Calculations with PBEsol, performed in the unnamed plane-wave code, are used to find the strain along [100] under uniaxial stress at which IrO2 (rutile) has a transverse strain of -0.37 %, allowing a deviation of 0.09 %. Calculations are available only at the settings -2, -1, +1 and +2 %.

The search begins at -2 %, where the result is 0.85 %. The value so far is too high. Since a crystal that is stretched in one direction usually shrinks across it, the next run used -1 %, which gave 0.43 %.

A straight line through the last two runs reaches the target at about +0.9 %. The nearest available setting is +1 %, which gives -0.43 %. This is close enough to the target of -0.37 %, and the search stops.